The question is at which biaxial strain in the (001) plane the density of TiSi (Pnma) reaches 4.238 g/cm³, within 0.006 g/cm³. I answered it with calculations using SevenNet-l3i5 in SevenNet. Keep in mind that calculations could only be done for -0.5, 0, +0.5 and +1 %.

The first run, at 0 %, gives 4.227 g/cm³. Here the physics helps: stretching a crystal usually lowers its density. With the current value too low, the search moves to -0.5 %, giving 4.256 g/cm³. No setting hits the target. The target of 4.238 g/cm³ lies between the results for -0.5 % and 0 %, two neighbouring settings, but neither is within tolerance. The closest is 0 % at 4.227 g/cm³, and a straight line between the two results reaches the target at about -0.19 %.